For PtSeS (P-3m1), we look for the number of layers giving a minimum direct gap of 1.6 eV, accepting results within 0.1 eV. The calculations use LDA in GPAW. The crystal structures were relaxed beforehand with r2SCAN+D3(BJ). Calculations can be carried out only at 1, 2, 3 and 4 layers, so any answer is restricted to these settings.

The first run, at 4 layers, gives 0.8 eV. With the first run at the limit of the range giving too low a value, the remaining settings all lie on one side of it. Of these, 2 layers is taken next. The result is 1.2 eV. Since the value has moved towards the target but not reached it, 1 layer is tried next, with a result of 1.6 eV. As this falls within the tolerance, the search is complete after three runs.